The task is to find the pressure at which ZnS (zinc blende) has a volume per atom of 18.74 Å³, within 0.05 Å³. I use Stillinger-Weber calculations in LAMMPS 22 Jul 2025 for it. Keep in mind that the setup allows 0, 1.5, 3, 4.5 and 6 GPa and nothing else.

I start at 0 GPa and get 19.75 Å³. The value so far is too high. Since pressure lowers the volume per atom, I move to 3 GPa, which gives 19.15 Å³. Drawing a straight line through the last two results, I expect the target near 5.0 GPa. I run the nearest available setting, 4.5 GPa, and get 18.94 Å³. A straight line through the last two results points to about 5.9 GPa. I run 6 GPa, the closest setting available, and it gives 18.76 Å³. That result is close enough to 18.74 Å³, and the search ends after four runs.